There are 13 films that contain barium to choose from. We want one with an ionisation energy of 2.8 eV, give or take 0.1 eV. Each candidate is calculated in turn with PBE in the unnamed plane-wave code. Past calculations have worked out the band gap for each of these crystals. The table below collects them.

```
candidate         crystal structure                    film  band gap (eV)
Ba2YNbO6(110)                 Fm-3m                  12.0 Å          2.530
Ba2MnO3(001)                   C2/c                   6.3 Å          0.346
BaS(110)                  rock salt                  11.4 Å          1.721
BaCdPF(100)                  P4/nmm                  10.9 Å          1.035
BaSb2O6(11-20)                P-31m                   8.1 Å          2.087
BaAu2PbO4(010)                 C2/m                   3.8 Å          0.533
BaSr2PbO4(11-20)                  –  8 Å, Pb at the surface          2.620
BaSr2CaO4(11-20)                  –  8 Å, Ca at the surface          1.924
Ba3P4(010)                     Fdd2                   9.2 Å          0.598
BaSrO2(11-20)                  R-3m                   9.6 Å          1.446
BaSr2MgO4(11-20)                  –  8 Å, Mg at the surface          1.652
BaZrO3(100)                  I4/mcm                   9.0 Å          3.599
BaLi2GeS4(100)                I-42m                   6.7 Å          2.662
```

Earlier results give a useful hint, at least for films that contain barium. The band gaps and ionisation energies mostly move together. So a candidate with a larger band gap likely has a higher ionisation energy. First up is Ba2MnO3(001), with an ionisation energy of 2.1 eV. To bring the value up, we need a larger band gap. Ba3P4(010) has 0.598 eV and gives 2.8 eV. The answer is Ba3P4(010). Its result, 2.8 eV, meets the target after two runs.